# Finding a crystal with a chosen volume per atom among crystals that contain fluorine

The question is which of 12 crystals that contain fluorine has a volume per atom of 13.930 Å³, to within 0.500 Å³. To answer it, we calculate the volume per atom candidate by candidate, using PBEsol+D3 in SIESTA.

The table below lists the mean atomic mass of each candidate, which we already know.

| candidate | mean atomic mass (u) |
|---|---|
| CsCdF3 (cubic perovskite) | 60 |
| BaSnF4 (P4/nmm) | 55 |
| CsF (rock salt) | 76 |
| CaHF (half-Heusler) | 20 |
| K2SiF6 (Fm-3m) | 24 |
| Sn2IF3 (Cmcm) | 70 |
| Ca4H7F (P-43m) | 16 |
| BaBrF (P4/nmm) | 79 |
| ZnCdF4 (Cmmm) | 42 |
| NaAsF6 (Fm-3m) | 26 |
| Li4NF (I4_1/a) | 10 |
| Rb4ClF3 (Pm-3m) | 54 |

To choose well, we use what earlier results show for crystals that contain fluorine, namely that a higher mean atomic mass mostly comes with a larger volume per atom. Our first candidate, CaHF, gives 12.925 Å³. The value is below the target. We move to a higher mean atomic mass and pick K2SiF6, with 24 u, which gives 13.828 Å³. That is the crystal we wanted. The search ends here.